Search among 11 crystals that contain tellurium for a minimum direct gap of 1.05 eV within 0.05 eV, calculating one candidate at a time with rev-vdW-DF2 in Quantum ESPRESSO 7.5. Earlier calculations give the volume per atom of each candidate:

\begin{tabular}{lrr}
\hline
candidate & structure & volume per atom (Å³) \\
\hline
MoTeSe & Cm & 23.11 \\
PbPTe3 & R-3 & 32.88 \\
SnBiSbTe4 & C2/m & 33.34 \\
Ge3Te2Se & P3m1 & 26.05 \\
Sn2TeSe & P2\_1/m & 29.77 \\
PbTe & rock salt & 34.70 \\
Bi2Te2S & R-3m & 31.61 \\
AlTe & R-3m & 31.67 \\
BiSbTe3 & P2\_1/m & 33.88 \\
WMoTe2S2 & Cm & 22.30 \\
WTeSe & P6\_3mc & 22.97 \\
\hline
\end{tabular}

In earlier results for crystals that contain tellurium, the minimum direct gap is mostly smaller when the volume per atom is larger. This is used to pick candidates. Start with Sn2TeSe. Its minimum direct gap is 0.48 eV. That is too low, so the next candidate has a smaller volume per atom: MoTeSe, with 23.11 Å³. It gives 0.86 eV. The value lies below the target, and a candidate with a smaller volume per atom is taken: WMoTe2S2 (22.30 Å³), which gives 1.07 eV. This crystal lies within tolerance of the target, and the search is complete.